## Log: elastic constant C11 of Ag (fcc) as a function of pressure

I want to find the pressure at which the elastic constant C11 of Ag (fcc) reaches 162.8 GPa, within 3.0 GPa, using PBEsol calculations in VASP 6.6.1. Runs are possible at 0, 3, 6 and 9 GPa and at no other setting.

At 0 GPa the result is 144.6 GPa. My starting point was already at the end of the range, and the result there was too low. That leaves only one direction to go, so the next run was 6 GPa, which gave 182.8 GPa. A straight line through the last two runs reaches the target at about 2.9 GPa. The nearest setting available is 3 GPa, which gives 163.9 GPa. Close enough to 162.8 GPa. Search done.